# Shear modulus across crystals that contain silicon: a targeted search

This experiment searches 15 crystals that contain silicon for a shear modulus of 124.0 GPa, with a tolerance of 4.0 GPa. The shear modulus of each candidate is obtained separately with PET-OMAD-S in UPET 0.3.1. Values of formation energy from earlier calculations are given for all candidates in the table below.

| candidate | structure | formation energy (eV/atom) |
|---|---|---|
| Si2Ge3Sn | I-4m2 | 0.053 |
| TaSi7C8 | P3m1 | −0.171 |
| ZrVSi2 | Pmmm | −0.413 |
| Si2Ge2Sn | R3m | 0.093 |
| Si9SnC2 | Cm | 0.346 |
| Hf4Si3Ge | Cmmm | −0.530 |
| Si8Ge3C | Cm | 0.245 |
| Ti2TaNbMo2Si12 | C2 | −0.618 |
| ZrMoSi | Fmmm | −0.582 |
| Si2GeSn | P-4m2 | 0.103 |
| PdSi4 | Ccce | −0.111 |
| Li4Al4Si3Ge | P-43m | −0.229 |
| NbW3Si7Ge | I4mm | −0.420 |
| Si2Ge3Sn | Cc | 0.037 |
| Zn4Si2GeSnN8 | P1 | −0.542 |

The choice is guided by earlier results for crystals that contain silicon: in most of them, a higher formation energy is accompanied by a lower shear modulus.

Candidate 1: Si2Ge3Sn (I-4m2). Result: 31.6 GPa.

Too low. Moving to a lower formation energy, the search takes Ti2TaNbMo2Si12, whose formation energy is −0.618 eV/atom, and obtains 120.1 GPa.

This crystal meets the target of 124.0 GPa, which concludes the search after two runs.